## Searching among crystals with the half-Heusler structure for a target minimum optical phonon frequency

To find the crystal among 12 crystals with the half-Heusler structure whose minimum optical phonon frequency is 101 cm⁻¹, within 6 cm⁻¹, the candidates were calculated one by one with CP2K at the PBEsol level. From earlier calculations, the mean nearest-neighbour distance is available for every candidate, as shown in the following table.

| candidate | mean nearest-neighbour distance (Å) |
|---|---|
| LuPtSb | 2.81 |
| CaAuAs | 2.82 |
| MnPdSb | 2.68 |
| TaCoSn | 2.57 |
| HfNiSn | 2.63 |
| VMoSi | 2.50 |
| NbFeP | 2.39 |
| NbCoSi | 2.42 |
| TaNiSi | 2.43 |
| YPtAs | 2.75 |
| HfCoBi | 2.67 |
| HfNiSi | 2.48 |

Earlier results for crystals with the half-Heusler structure show that those with a larger mean nearest-neighbour distance mostly have a lower minimum optical phonon frequency, and this trend was used to guide the choice of candidates.

I started with HfNiSn, and its minimum optical phonon frequency comes out as 170 cm⁻¹.

Since the result is too high, I chose a crystal with a larger mean nearest-neighbour distance next, namely LuPtSb (2.81 Å), and it gives 143 cm⁻¹.

The value is above the target, so the search moves to a candidate with a larger mean nearest-neighbour distance. This is CaAuAs, whose mean nearest-neighbour distance is 2.82 Å, and it gives 103 cm⁻¹.

This meets the target of 101 cm⁻¹ within the tolerance, so the search ends with this crystal after three runs.